**Which biaxial strain in the (010) plane gives Na2H3CO4F (P2_1/m) the wanted minimum direct gap**

Target: a minimum direct gap of 5.85 eV ± 0.01 eV for Na2H3CO4F (P2_1/m), by adjusting the biaxial strain in the (010) plane. Calculations: r2SCAN, GPAW. Runs are only possible at the settings -2, -1, 0, +1 and +2 %.

The first run, at 0 %, gives 5.98 eV.
That is too high, and one run does not show which way to go, so a second run is made at +1 %. It gives 5.91 eV.
The last two runs, joined by a straight line, point to about +1.9 %. The closest setting we can use is +2 %, giving 5.85 eV.
That meets the target of 5.85 eV: at +2 %, the result is 5.85 eV, after three runs.